Adjusting the biaxial strain in the (0001) plane until Al10CoMo (R-3) has the wanted mean nearest-neighbour distance

I search for the biaxial strain in the (0001) plane that gives Al10CoMo (R-3) a mean nearest-neighbour distance of 2.654 Å, within 0.001 Å. The runs use PBEsol in VASP. The available runs cover 0, +0.8, +1.6 and +2.4 %, with nothing in between.

Starting at 0 %, I get a value of 2.660 Å. The first run was made at an extreme of the available settings, and the value obtained was too high. Only the settings on one side therefore remain, and +0.8 % is taken next. It gives 2.657 Å. A straight line through the last two runs reaches the target at about +1.60 %. The nearest setting available is +1.6 %, and it gives 2.654 Å. It falls within the tolerance, which ends the search after three runs.